Among 13 crystals of space group Fm-3m, one with a maximum zone-centre phonon frequency without LO shift of 341 cm⁻¹ to within 30 cm⁻¹ was sought. Candidates were calculated one at a time with PBE in VASP 6.6.1. Listed below is the volume per atom for each candidate, as known from earlier calculations.

```
candidate   volume per atom (Å³)
Sr2AlSbO6                   12.1
K2PtCl6                     27.8
TaPb2BiO6                   15.9
Cs2RbInF6                   22.4
Cs2InCuBr6                  32.8
Li2TaNbO6                   12.4
K2TaNbO6                    13.1
Cs2NaBiF6                   20.4
Ba2CaMoO6                   15.1
Ni3Sn                       13.1
Li3Au                       15.6
Fe3Sn                       13.6
Na2TaNbO6                   12.6
```

Since, for crystals of space group Fm-3m, a larger volume per atom has mostly been found together with a lower maximum zone-centre phonon frequency without LO shift, this trend served as a guide for the choice.

To begin, Ba2CaMoO6 is taken, giving a maximum zone-centre phonon frequency without LO shift of 776 cm⁻¹.

Too high. A crystal with a larger volume per atom is chosen, Cs2RbInF6 (22.4 Å³), and gives 469 cm⁻¹.

The linear estimate based on the last two results is a volume per atom of about 25.4 Å³. Of the candidates not yet calculated, K2PtCl6 (27.8 Å³) lies nearest and yields 328 cm⁻¹.

The search thus ends with this crystal, which meets the target within the tolerance.